How the biaxial strain in the (0001) plane was adjusted to set the density of ZrSiC2 (P3m1)

The task was to find the biaxial strain in the (0001) plane that brought the density of ZrSiC2 (P3m1) to 4.547 g/cm³, within 0.008 g/cm³. Each run was a PBEsol calculation done in GPAW. We restricted ourselves to -1.5, -0.75, 0, +0.75 and +1.5 %, because no calculations could be carried out at any other setting.

Our first run was at 0 %. It gave 4.521 g/cm³. We were too low at this stage. Since stretching a crystal usually lowers its density, we moved to −0.75 %, on the side that should correct this. That run gave 4.562 g/cm³. The results for −0.75 % and 0 % lay on either side of the target of 4.547 g/cm³, but each was outside the tolerance. Because −0.75 % and 0 % were adjacent settings, the search stopped here. The nearest result came from −0.75 %, at 4.562 g/cm³. Interpolating linearly, we found that the target would be met at about −0.48 %.